Which of 12 films with (11-20) faces has a surface energy of 0.80 J/m², within 0.04 J/m²? To find out, we calculate the surface energy with MACE-MPA-0+D3(BJ) in MACE 0.3.16, one candidate at a time. Earlier calculations already give the mean nearest-neighbour distance of each candidate, as listed below.

| candidate | crystal structure | film | mean nearest-neighbour distance (Å) |
|---|---|---|---|
| Zn3Cd2Se2S3(11-20) | R3m | 8.0 Å | 2.371 |
| Al2Ga2InSb5(11-20) | R3m | 6.7 Å | 2.654 |
| MgS2(11-20) | R-3m | 5.9 Å | 2.226 |
| K2BrCl(11-20) | R-3m | 6.8 Å | 3.153 |
| LaGaO3(11-20) | R-3c | 11.1 Å | 2.037 |
| MnCdSe2(11-20) | R3m | 4.3 Å | 2.515 |
| Al2CS(11-20) | P3m1 | 6.9 Å | 2.001 |
| MgZn3O4(11-20) | P3m1 | 4.9 Å | 1.925 |
| ZnHgS2(11-20) | R3m | 7.9 Å | 2.364 |
| ZnHgSeS(11-20) | P3m1 | 4.1 Å | 2.380 |
| MgHgTeSe(11-20) | R3m | 11.2 Å | 2.653 |
| ZnS(11-20) | R3m | 3.8 Å | 2.267 |

Past results for films with (11-20) faces point the way, since a larger mean nearest-neighbour distance in these crystals has mostly come with a lower surface energy.

1. Our first calculation, for MnCdSe2(11-20), gives 0.51 J/m².
2. The result is below the target, so we turn to a crystal with a smaller mean nearest-neighbour distance, namely ZnS(11-20) (2.267 Å), which gives 0.57 J/m².
3. Since the value falls short, we look for a smaller mean nearest-neighbour distance and choose LaGaO3(11-20), with 2.037 Å. Its result is 1.36 J/m².
4. The last two results, joined by a straight line, reach the target at a mean nearest-neighbour distance of about 2.200 Å. Among the remaining crystals, MgS2(11-20) is nearest with 2.226 Å, giving 0.91 J/m².

After four runs, the search comes up empty. Going by the results so far and the rule that guided the search, the crystal we want should have a mean nearest-neighbour distance between 2.226 Å and 2.267 Å, yet none of the remaining candidates falls in that window. The closest result was that of MgS2(11-20), at 0.91 J/m².